Among 10 sheets that contain aluminium I want to find one with an electron affinity of 1.8 eV, within 0.1 eV. The electron affinity is computed with PBE in CP2K for one candidate after another. I start from the mean nearest-neighbour distance of the candidates, which is known from earlier calculations:

```
candidate  mean nearest-neighbour distance (Å)
NaAlI4                                    2.84
Al4Se3S                                   2.42
AlPS4                                     2.11
AlBP2                                     1.97
ZnAl2O4                                   1.81
AlBAs2                                    2.07
ZnAl2Se4                                  2.42
AlBN2                                     1.54
ZnAl2S4                                   2.27
Al3P2N                                    1.97
```

Within sheets that contain aluminium, earlier results point to a trend: the mean nearest-neighbour distance and the electron affinity mostly increase together. I choose the next candidate with this in mind.

My first choice is Al3P2N, with a result of 2.8 eV. The result is too high. The next candidate should have a smaller mean nearest-neighbour distance, so I take AlBN2, with 1.54 Å, and obtain 1.8 eV. The result lies within the tolerance of the target, which makes this the crystal I wanted.